Determination of the pressure at which TiWN2 (R-3m) attains a specified density

For TiWN2 (R-3m), the pressure is to be found at which the density equals 11.026 g/cm³ within 0.008 g/cm³. Runs are made with PBE in VASP. Runs are limited to the following settings: 0, 1.5, 3 and 4.5 GPa.

At 0 GPa, a value of 10.875 g/cm³ is obtained. A value that is too low has been obtained up to this point. Given that pressure raises the density, the next run is made at 1.5 GPa. The result is 10.925 g/cm³. A straight line through the last two runs reaches the target at about 4.5 GPa. The nearest available setting, 4.5 GPa, gives 11.025 g/cm³. The target of 11.026 g/cm³ is thus reached within the tolerance, and the search ends here.

All runs are summarised in the following table, in chronological order.

| pressure (GPa) | density (g/cm³) |
|---|---|
| 0 | 10.875 |
| 1.5 | 10.925 |
| 4.5 | 11.025 |